We want the pressure at which Pd2PbO3 (Cmmm) has a lattice parameter a of 4.0577 Å, give or take 0.0010 Å. The runs below use PBEsol in VASP. For this one, runs can be done at 0, 4, 8 and 12 GPa and nowhere in between.

At 0 GPa the result is 3.9866 Å. Too low on the first try, and that try was already at one end of the range. So the remaining candidates all lie on one side, and the next run uses 8 GPa, giving 4.0547 Å. We moved toward the target but didn't reach it, so I continued to 12 GPa, which gives 4.0582 Å. That is within the tolerance, so the search stops here. Between the runs, 4.0577 Å itself would be hit at around 11.43 GPa.

For reference, here are all the runs described above, in the order they were made:

| pressure (GPa) | a (Å) |
|---|---|
| 0 | 3.9866 |
| 8 | 4.0547 |
| 12 | 4.0582 |